# A beginner's guide to choosing among crystals that contain hafnium by formation energy

Which of 14 crystals that contain hafnium has a formation energy of -1.5412 eV/atom, within 0.1000 eV/atom? We calculate the formation energy with WC in SIESTA 5.4.2, one candidate at a time. The following table collects the mean nearest-neighbour distance of each candidate from earlier calculations.

| candidate | structure | mean nearest-neighbour distance (Å) |
|---|---|---|
| HfTiPb2O6 | P4/mmm | 2.144 |
| ZrHf2NbN4 | I-4m2 | 2.225 |
| ZrHfCo4Ge4 | Cmmm | 2.420 |
| Zr2HfTiSe8 | P-42m | 2.575 |
| Hf2TiSiO8 | Pm | 1.920 |
| HfTiC2 | C2/m | 2.208 |
| HfTa2C3 | P-3m1 | 2.242 |
| Ba2HfPbO6 | P4/mmm | 2.258 |
| HfSi5Ge6 | Cm | 2.430 |
| HfTaN2 | P-6m2 | 2.213 |
| SrHfO3 | cubic perovskite | 2.220 |
| KYHf2Te6 | Amm2 | 2.913 |
| Sr2ZrHfO6 | P4/mmm | 2.227 |
| ZrHfCo2Ni2Si4 | C2/m | 2.362 |

Among crystals that contain hafnium, earlier results show that the formation energy is mostly higher when the mean nearest-neighbour distance is larger. This guides our choice of candidate. First up is HfTa2C3, for which we obtain -0.8803 eV/atom. Too high. The next candidate should have a smaller mean nearest-neighbour distance, so we take HfTiPb2O6, at 2.144 Å, and get -2.5443 eV/atom. A linear estimate from the last two results suggests a mean nearest-neighbour distance of about 2.203 Å. Among the crystals still left, HfTiC2 is nearest, at 2.208 Å. Its result is -0.9835 eV/atom. The search is now finished, and it has not found the crystal we were after. From the rule behind the search and the values computed so far, the mean nearest-neighbour distance should fall between 2.144 Å and 2.208 Å. Checking the remaining candidates shows that none of them is in this range. The nearest result came from HfTiC2, at -0.9835 eV/atom.